At which strain along [100] under uniaxial stress does the transverse strain of CaHfCd6 (P4/mmm) come to 0.196 %, within 0.040 %? This is determined here with PBEsol calculations carried out in VASP 6.6.1. The calculations are possible at the settings -1.6, -0.8, +0.8 and +1.6 % and at no others.

At +1.6 %, the first run gives a value of −0.401 %.

A crystal that is stretched in one direction usually shrinks across it, as is known from physics. With the current value too low, this fixes the side on which the next setting lies, and −0.8 % was therefore run. Its result was 0.191 %. This is within the tolerance, and the search ends here after two runs.